What pressure gives Li2S (antifluorite) the band gap we want?

The question here is which pressure brings the band gap of Li2S (antifluorite) to 5.75 eV, within 0.04 eV. We answer it with GLLB-SC calculations in GPAW. These calculations start from structures that had already been relaxed with another method, PBEsol. The choice is limited to the settings that can actually be calculated, namely 0, 5, 10, 15 and 20 GPa.

To begin with, a run at 0 GPa gives 5.98 eV.
The opening run sat at one end of the range of settings, and its value was too high. With only one direction left to explore, we move to 10 GPa, which produces 5.54 eV.
A linear estimate from the last two runs points to about 5.2 GPa. The nearest setting we can use is 5 GPa, and it gives 5.74 eV.
This meets the target of 5.75 eV within the tolerance, so no further runs are needed. In all, the search took three runs.

The following table gathers the runs from start to finish, in the order they were made.

```
pressure (GPa)  band gap (eV)
0                        5.98
10                       5.54
5                        5.74
```